Among 11 films that contain aluminium, one with a minimum direct gap of 2.997 eV within 0.100 eV is sought. Candidates are calculated one after another using r2SCAN in the unnamed code. Earlier calculations give the mean nearest-neighbour distance of each candidate, as listed in the following table.

| candidate | crystal structure | film | mean nearest-neighbour distance (Å) |
|---|---|---|---|
| Al4Sb3As(11-20) | R3m | 6.4 Å | 2.577 |
| Sr3Al2O6(101) | I4/mmm | 3.7 Å | 1.990 |
| Al2GaAsP2(010) | Imm2 | 5.9 Å | 2.363 |
| Al2Ga2In2Sb3As3(10-10) | – | 7 Å, Sb at the surface | 2.531 |
| Al2Ga2AsP3(010) | Cm | 7.9 Å | 2.343 |
| Al2GaInN4(100) | I-4 | 4.5 Å | 1.805 |
| NbAlO4(010) | Pbcn | 11.3 Å | 1.831 |
| AlInBAs3(100) | Imm2 | 3.8 Å | 2.251 |
| AlBN2(11-20) | R3m | 8.5 Å | 1.590 |
| AlGaO3(11-20) | R-3 | 7.4 Å | 1.837 |
| AlGaAsP(010) | Cm | 5.9 Å | 2.363 |

For films that contain aluminium, previous results show a smaller minimum direct gap in most cases where the mean nearest-neighbour distance is larger. This relation directs the search.

The search begins with Al4Sb3As(11-20), whose minimum direct gap comes out as 0.404 eV. As the result falls short of the target, the next candidate has a smaller mean nearest-neighbour distance. This is AlGaO3(11-20), at 1.837 Å, which gives 3.037 eV. This crystal is therefore the one sought, and the search ends.